## Tuning the mean nearest-neighbour distance of MnIr (P4/mmm) through the shear strain between [110] and [001]

Aim: find the shear strain between [110] and [001] at which MnIr (P4/mmm) has a mean nearest-neighbour distance of 2.5647 Å, within 0.0020 Å, using PBEsol in the unnamed code. Calculations can be done at 0, +1.2, +2.4 and +3.6 % and at no other settings.

The first run, at 0 %, gives 2.5950 Å. Because the first run already sits at the end of the available range and its result is too high, the search continues on the one remaining side with +1.2 %, which yields 2.5794 Å. A straight line through the last two runs reaches the target at about +2.3 %. The nearest available setting, +2.4 %, gives 2.5639 Å. This is within tolerance of the target, so the search ends.